Among 9 films that contain tellurium, I searched for one whose ionisation energy is 4.617 eV to within 0.020 eV. Each candidate was calculated separately with PBE in GPAW 26.7.0.

The mean nearest-neighbour distance of each candidate is known from earlier calculations and is listed below.

```json
[
  {"candidate": "SrMgTeSe(11-20)", "crystal structure": "R3m", "film": "4.3 Å", "mean nearest-neighbour distance (Å)": 2.71},
  {"candidate": "Cd7Te2S5(110)", "crystal structure": "–", "film": "15 Å, Te at the surface", "mean nearest-neighbour distance (Å)": 2.56},
  {"candidate": "BeTe(11-20)", "crystal structure": "wurtzite", "film": "8.0 Å", "mean nearest-neighbour distance (Å)": 2.39},
  {"candidate": "Pb5TeS4(010)", "crystal structure": "C2/m", "film": "6.5 Å", "mean nearest-neighbour distance (Å)": 2.77},
  {"candidate": "SnPbTe2(11-20)", "crystal structure": "R-3m", "film": "9.2 Å", "mean nearest-neighbour distance (Å)": 3.01},
  {"candidate": "Te5Se(100)", "crystal structure": "C2", "film": "11.7 Å", "mean nearest-neighbour distance (Å)": 2.73},
  {"candidate": "Zn3Te2S(100)", "crystal structure": "I-4m2", "film": "6.3 Å", "mean nearest-neighbour distance (Å)": 2.48},
  {"candidate": "NaAuTe(11-20)", "crystal structure": "P6_3/mmc", "film": "9.4 Å", "mean nearest-neighbour distance (Å)": 2.78},
  {"candidate": "Ti2SiTe6(010)", "crystal structure": "C2/m", "film": "3.6 Å", "mean nearest-neighbour distance (Å)": 2.59}
]
```

Earlier results for films that contain tellurium link the two properties: a larger mean nearest-neighbour distance mostly means a lower ionisation energy. I pick the candidate accordingly. Starting candidate: Ti2SiTe6(010), result 5.213 eV. Since the value exceeds the target, I took SnPbTe2(11-20), whose mean nearest-neighbour distance is larger at 3.01 Å. The result was 4.627 eV. The calculation for SnPbTe2(11-20) gave 4.627 eV, which meets the target of 4.617 eV. The search took two runs.